## Searching among crystals that contain strontium for a wanted minimum direct gap

Which of 10 crystals that contain strontium has a minimum direct gap of 5.930 eV, within 0.200 eV? We calculate the minimum direct gap one candidate at a time with HSE06@PBE in GPAW 26.7.0. The crystal structures had been relaxed with PBEsol before these calculations. Below, each candidate appears with its mean atomic mass, which is already known.

```
candidate              mean atomic mass (u)
Sr2ZrHfO6 (Amm2)                       54.1
SrF2 (Pnma)                            41.9
Sr3Hf2SnO9 (P-3m1)                     58.8
SrZr2Nb2Pb2O12 (R-3m)                  55.9
BaSrZrPbO6 (F-43m)                     61.9
SrSn2O3 (P2_1/m)                       62.2
SrHfS3 (P4mm)                          72.5
SrNb2O6 (P4/mmm)                       41.0
Sr3SbN (Pm-3m)                         79.7
SrMgZrHfO6 (Pmm2)                      47.8
```

We choose candidates with one rule in mind: in earlier results for crystals that contain strontium, those with a higher mean atomic mass mostly had a smaller minimum direct gap.

First up is SrHfS3, which gives 2.216 eV. That's too low, so next is a crystal with a lower mean atomic mass: Sr2ZrHfO6, at 54.1 u. It gives 5.802 eV. The value is within the tolerance, so the search ends with this crystal after two runs.